### Tuning the mean nearest-neighbour distance of Ti7NiSi8 (Pm) through the biaxial strain in the (001) plane

To see where the mean nearest-neighbour distance of Ti7NiSi8 (Pm) comes to 2.432 Å within 0.001 Å, I varied the biaxial strain in the (001) plane and calculated each case with PBEsol in GPAW. Of all the settings, only -2.25, -1.5, -0.75 and 0 % are open to me for runs.

At 0 %, the first result was 2.445 Å. The value so far was too high. Since stretching a crystal usually moves its atoms apart, I knew which side to go to, and the next run at -1.5 % gave 2.432 Å. Close enough to the target, so I stopped here.